## Looking through crystals of the NiAs type for the right maximum zone-centre phonon frequency without LO shift

The task here is to pick out, from 13 crystals of the NiAs type, one with a maximum zone-centre phonon frequency without LO shift of 148.7 cm⁻¹ to within 20.0 cm⁻¹. The maximum zone-centre phonon frequency without LO shift is calculated one crystal after another, using PET-MAD-S 1.6 in UPET.

From earlier calculations, the volume per atom of each candidate is already known:

```
candidate  volume per atom (Å³)
PtGe                      17.19
NbTe                      21.57
InSn                      28.87
CuBi                      21.21
RhSn                      19.01
PtSn                      20.26
SnPb                      32.50
NbN                       10.72
NiSn                      16.96
TaN                       10.62
CuSn                      18.76
PdTe                      21.90
PdSe                      18.54
```

Earlier results for crystals of the NiAs type show that those with a larger volume per atom mostly have a lower maximum zone-centre phonon frequency without LO shift. That guides which candidate to try. I started with InSn, which gives a maximum zone-centre phonon frequency without LO shift of 128.1 cm⁻¹. That's too low, so next is a crystal with a smaller volume per atom: PdTe, at 21.90 Å³. It gives 156.6 cm⁻¹. That is the one. Finished after two runs.